The question is which share of Te replaced by S brings the volume per atom of MgTe (wurtzite) to 27.17 Å³, within 0.50 Å³. Each run uses PBEsol in VASP 6.6.1. Only the settings 0, 25, 50, 75 and 100 % are available for runs.

The search starts at 75 % and gets 24.90 Å³. That is too low, and one run does not show which way to go. A second run at 100 % gives 22.52 Å³. The last two runs, joined by a straight line, point to about 51 %. 50 % is the closest available and gives 27.38 Å³. This is within tolerance of the target, 27.17 Å³, and the search ends after three runs.

Every run described, listed in order:

| share replaced (%) | volume per atom (Å³) |
|---|---|
| 75 | 24.90 |
| 100 | 22.52 |
| 50 | 27.38 |